## Screening crystals that contain zinc for a chosen band gap

Which of these 12 crystals that contain zinc has a band gap of 1.71 eV, within 0.07 eV? To answer that, the candidates were calculated one at a time with revPBE in GPAW. For the crystal structures, a relaxation with another method, r2SCAN, was done first. For each candidate, the mean atomic mass is already known, as listed below.

```
candidate           mean atomic mass (u)
ZnCd2S3 (C2)                          64
CdZnS2 (P3m1)                         60
Zn3HgSe4 (Cm)                         89
MgZn2CdS4 (Amm2)                      49
Zn3HgTe2Se2 (Cm)                     101
Zn4Cd2SnPbTe8 (Pm)                   115
Zn3SnTe4 (P4/mmm)                    103
MgZnCd2Se4 (Imm2)                     79
Zn3HgTe3Se (Cm)                      107
Zn2Hg3Te4Se (Imm2)                   132
MgZn5Se3S3 (P3m1)                     57
Zn3HgTeSe3 (Cm)                       95
```

A helpful pattern from earlier work on crystals that contain zinc is that those with a higher mean atomic mass mostly have a smaller band gap. We can use that to decide which candidate to try. For the first run I took MgZnCd2Se4, and the result is 1.17 eV. The result is below the target. I therefore moved to a crystal with a lower mean atomic mass, namely MgZn5Se3S3 (57 u), which gives 1.74 eV. This crystal is the answer, since its result is within the tolerance of the target.